### Tuning the minimum direct gap of InGaZnO4 (R3m) by biaxial strain in the (10-10) plane

Which biaxial strain in the (10-10) plane gives InGaZnO4 (R3m) a minimum direct gap of 2.83 eV, within 0.01 eV? This is determined with mBJ in VASP. The crystal structures had been relaxed with HSE06 before these calculations. The available settings are limited to 0, +0.5, +1 and +1.5 %.

A first run at +1 % yields 2.87 eV. Too high. With one run the direction is unknown, so a second run is made at 0 %: 2.94 eV. The last two runs, joined by a straight line, put the target at about +1.57 %. The run at +1.5 %, nearest available, gives 2.83 eV. This meets the target within the tolerance. The search ends after three runs.